### How the pressure sets the lattice parameter c of Si7Ge8C (Cm)

The aim here is to find the pressure at which Si7Ge8C (Cm) has a lattice parameter c of 13.24 Å, to within 0.01 Å, using MACE-MPA-0 in MACE 0.3.16. We can run calculations at 0, 2, 4 and 6 GPa, and at no other settings.

The first run, at 0 GPa, gives 13.42 Å. It is well established that pressure usually shortens the lattice parameters. With the current value too high, the sensible next choice is 4 GPa, and it yields 13.23 Å.

Since this lies within the tolerance, no further runs are needed. Between the runs, an interpolation suggests that 13.24 Å is reached exactly at about 3.79 GPa.